This section searches 10 crystals of space group P3m1 for a volume per atom of 30.782 Å³ within 0.500 Å³, calculating one candidate after another with PBE in VASP. The mean atomic mass of each candidate, known beforehand, is given in the table.

```
candidate	mean atomic mass (u)
Si2Ge3C3	39
Al2Ga3InAs6	69
Al2GaInN4	37
ZnHg2S3	94
Ga3InAs4	78
AgSbTeSe	109
ZnHg2Te2S	126
ZnGeAsN	57
Al3CoRh	49
Hf3GeSnC3	95
```

The choice is guided by earlier results for crystals of space group P3m1, in which a higher mean atomic mass was mostly accompanied by a larger volume per atom.

1. The first candidate is Al2Ga3InAs6, with a volume per atom of 24.604 Å³.
2. The result falls short of the target. The next candidate has a higher mean atomic mass: Hf3GeSnC3 (95 u), giving 18.175 Å³.
3. The result for Hf3GeSnC3 does not follow the rule of thumb and moves away from the target. The mean atomic mass alone does not govern the outcome. The search continues. Since the value lies below the target, ZnHg2Te2S is chosen for its higher mean atomic mass of 126 u. It yields 31.119 Å³.

This crystal is the one sought, and the search ends after three runs.